# Going through crystals that contain hydrogen to match an effective hole mass

We're looking through 13 crystals that contain hydrogen for an effective hole mass of 0.965 mₑ, with a tolerance of 0.030 mₑ. The effective hole mass of each candidate is calculated with r2SCAN in the unnamed plane-wave code as we go.

The table below lists the band gap of each candidate, known from earlier calculations.

| candidate | band gap (eV) |
|---|---|
| LaHS (P4/nmm) | 0.4 |
| RbH (rock salt) | 3.3 |
| SnP2H5CI3 (Amm2) | 1.3 |
| Na3LiH4 (Pm-3m) | 4.1 |
| KLuMgH6 (P3m1) | 1.9 |
| K2Na2H4SeS3 (Cm) | 3.5 |
| La2HSeSF (P3m1) | 2.3 |
| MoSiH2O6 (R-3) | 1.6 |
| K2Na2H4Se3S (Cm) | 3.1 |
| LiNb2HO6 (R3) | 3.5 |
| KNaH2S2 (Pm) | 3.6 |
| SnAs2H5CI3 (Amm2) | 1.0 |
| SrAl3Ge3Pb2H3 (R3) | 0.4 |

Going by earlier results for crystals that contain hydrogen, those whose band gap is larger mostly have an effective hole mass that is larger. That steers the next pick. The first candidate is Na3LiH4, and it gives 1.070 mₑ. The result exceeds the target, and the search turns to a smaller band gap. The choice is KNaH2S2, at 3.6 eV, which yields 1.018 mₑ. Drawing a straight line through these two points, the target falls near a band gap of 3.1 eV. Closest among the remaining crystals is K2Na2H4Se3S (3.1 eV), which gives 0.903 mₑ. The result lies below the target. The next candidate therefore has a larger band gap, namely K2Na2H4SeS3 at 3.5 eV, and gives 0.959 mₑ. Here we have it: this crystal is the one we wanted.